### Finding the thickness of a film with (110) faces that gives ZnTe (zinc blende) the wanted electron affinity

The question here is what thickness of a film with (110) faces brings the electron affinity of ZnTe (zinc blende) to 3.67 eV, to within 0.04 eV. Calculations with PBE in GPAW 26.7.0 with local orbitals answer it. The runs are limited to the following settings: 4.4, 8.7, 13.1 and 17.5 Å.

The first calculation, at 4.4 Å, gives 2.89 eV.

First run: an extreme setting, and the value is too low. There is nothing further out in that direction, so the search moves the other way. 13.1 Å gives 3.59 eV.

The value is closer but not there yet, so 17.5 Å is next. It gives 3.69 eV.

This one is inside the tolerance, and the search ends with three runs.